Pressure needed to reach a target density in CoBC (P-6m2)

At which pressure does the density of CoBC (P-6m2) reach 6.08 g/cm³, within 0.01 g/cm³? This is answered here by calculations with PBEsol in SIESTA. For this question, results exist at 0, 1.5, 3 and 6 GPa only.

Run one is made at 0 GPa. It gives 6.01 g/cm³. The value so far is too low. Since pressure raises the density, the next setting to try is 3 GPa, which gives 6.08 g/cm³. This is within the tolerance, so the search ends here.